Target: a band gap of 2.422 eV for PbO (single layer), within 0.020 eV. The setting varied is biaxial strain in its plane, and each run is carried out with PBE in GPAW 26.7.0. Calculations can be carried out only at -2, -1, 0, +1 and +2 %, so any answer is restricted to these settings.

The search begins with a run at -2 %. The result is 2.760 eV. The first run used a setting at the end of the available range, and its result was too high. Only settings on one side therefore remain, and the next to try is -1 %, which gives 2.651 eV. Drawing a straight line through the two most recent points suggests about +1.1 %. The closest setting that can be used is +1 %, yielding 2.426 eV. The result is close enough to 2.422 eV, and the search stops here after three runs.